# Search over biaxial strain in the (001) plane for the mean nearest-neighbour distance of ZnAlGaS4 (I-4)

Goal: find the biaxial strain in the (001) plane at which the mean nearest-neighbour distance of ZnAlGaS4 (I-4) reaches 2.268 Å, within 0.001 Å. Calculations with PBEsol in VASP 6.6.1. Runs are possible only at -2.4, -1.2, 0, +1.2 and +2.4 %.

At 0 % the result is 2.277 Å. As stretching a crystal usually moves its atoms apart, a value that is too high calls for a step toward -1.2 %. That run gives 2.272 Å. Drawing a line through the last two results gives about -2.2 %. At -2.4 % the result is 2.268 Å. The target is met within tolerance after three runs. No further runs.